The question for MoO3 (single layer) is at which biaxial strain in its plane its minimum direct gap reaches 2.572 eV, within 0.020 eV. We answer it with PBE calculations in VASP 6.6.1. The calculations can only be run at the following settings: -1.5, -0.75, 0, +0.75 and +1.5 %.

We start at 0 % and obtain 2.737 eV. We are above the target, and with only one run the way forward is not clear. At −0.75 % the value is 2.622 eV. The direction is right, but the target has not been reached. The next run, at −1.5 %, yields 2.501 eV. The settings −1.5 % and −0.75 % are neighbours in the available range, and the target of 2.572 eV lies between their results, yet neither result falls within the tolerance. The closer of the two is −0.75 %, with 2.622 eV. A straight line between the two results reaches the target at about −1.06 %.